# Which pressure gives Ba2TiSnO6 (Fm-3m) the wanted minimum optical phonon frequency

This entry looks for the pressure at which Ba2TiSnO6 (Fm-3m) has a minimum optical phonon frequency of 125.97 cm⁻¹, within 0.50 cm⁻¹. The runs use PBEsol in GPAW. The choice of setting is limited to 0, 2, 4, 6 and 8 GPa.

The first calculation is done at 0 GPa. It gives 122.93 cm⁻¹. The first run sat at the edge of the available settings. It came out too low. Settings on only one side are left to try. The run with 4 GPa gives 128.66 cm⁻¹.

A linear estimate from the last two runs puts the target near 2.1 GPa. The run is made at 2 GPa, the closest available setting. The result is 125.87 cm⁻¹. This is within the tolerance of the target. The search ends.